### What biaxial strain in the (001) plane gives GaAl3N4 (Pm) the mean nearest-neighbour distance we want?

The aim is to find the biaxial strain in the (001) plane that gives GaAl3N4 (Pm) a mean nearest-neighbour distance of 1.9166 Å, within 0.0005 Å. This is worked out with a series of calculations using SevenNet-0 in SevenNet 0.13.0. Results can be obtained for 0, +0.75, +1.5 and +2.25 % and nothing in between.

A first calculation at +1.5 % yields 1.9140 Å.
With the current value too low, we can use a simple physical fact. Stretching a crystal usually moves its atoms apart. Following this, the search moves to +2.25 % and obtains 1.9168 Å.
That is close enough, and the search ends.
To hit 1.9166 Å exactly, interpolation between the runs points to roughly +2.196 %.